We wish to determine the shear strain between [001] and [100] that brings the band gap of AlGa2P3 (Imm2) to 2.234 eV, to within 0.020 eV. The calculations are made in GPAW 26.7.0 with HSE06@PBE. It should be mentioned that the crystal structures were taken from an earlier relaxation with PBE. The calculations can be carried out only at the following settings: 0, +2.25, +4.5 and +6.75 %.

We begin at 0 % and obtain 2.330 eV. Since the first run sat at the edge of the available settings and its value was too high, the remaining settings all lie on one side. Of these, +4.5 % is tried next and gives 2.047 eV.

The last two runs define a straight line, which crosses the target at approximately +1.5 %. At the nearest available setting, +2.25 %, we obtain 2.221 eV. The value agrees with the target of 2.234 eV within the tolerance, which concludes the search after three runs.